We looked for the biaxial strain in the (001) plane that brings the in-plane stress of PdIrSi2 (Pmn2_1) to 8.0 GPa (tolerance 0.9 GPa), calculating with PET-MAD-S 1.6 in UPET. Calculations can only be run at the following settings: -3, -1.5, +1.5 and +3 %.

We started at -3 %, which gives -10.5 GPa. The value so far is too low. Since more stretching needs more tensile stress, the next run uses -1.5 %, which gives -4.9 GPa. A straight line through the last two runs reaches the target at about +2.0 %. The nearest available setting is +1.5 %, which gives 4.3 GPa. Drawing a straight line through the last two results suggests about +2.7 %. The nearest setting we can use is +3 %, giving 8.0 GPa. This is close enough to 8.0 GPa, and the search ends after four runs.

The full sequence of runs is set out below in the order in which they were made.

```
strain (%),in-plane stress (GPa)
-3,-10.5
-1.5,-4.9
1.5,4.3
3,8.0
```